This search looks for the share of Pd replaced by Pt giving CrPd4 (I4/m) a Young's modulus of 172 GPa, with a tolerance of 7 GPa. Each run is a PBEsol calculation in the unnamed code. The set-up allows 0, 25, 62.5, 75 and 100 % only, so any answer has to come from one of these.

At 62.5 % the calculation returns 228 GPa.

The value is above the target. With only one point the direction is unknown, so we try 100 %, which gives 301 GPa.

The last two runs, joined by a straight line, point to roughly 34 %. Running at 25 %, the nearest available, gives 192 GPa.

Drawing a straight line through the last two points puts the target near 11 %. We run the nearest available setting, 0 %, and get 170 GPa.

That is within the tolerance of the target, so the search stops here after four runs.

Table of runs below, listed in the order they were carried out.

```
share replaced (%)  Young's modulus (GPa)
62.5                                  228
100                                   301
25                                    192
0                                     170
```